Search for the thickness of a film with (11-20) faces that sets the surface energy of Si3C (P3m1)

Using Tersoff in LAMMPS, runs at several settings of the thickness of a film with (11-20) faces are made until the surface energy of Si3C (P3m1) lies within 0.01 J/m² of 1.07 J/m². Calculations are available only at 5, 6.7, 8.4 and 10.1 Å.

A first calculation at 8.4 Å gives 0.83 J/m².

This falls short of the target. A second run at 5 Å is needed to find the direction, and it gives 1.07 J/m². With this result inside the tolerance, the search is complete after two runs.